The task is to find the biaxial strain in the (001) plane that brings the density of TiSiO4 (Cmmm) to 4.084 g/cm³, within 0.006 g/cm³. Each run uses PBE in the unnamed code. Only the settings -1, -0.5, 0, +0.5 and +1 % are available for this search.

A first run at 0 % returns 4.143 g/cm³. So far the result is too high, and stretching a crystal usually lowers its density. The next run therefore uses +1 % and yields 4.083 g/cm³.

This meets the target of 4.084 g/cm³ within the tolerance, so no further run follows. Exactly 4.084 g/cm³ would follow at about +0.983 %, by interpolation between the runs.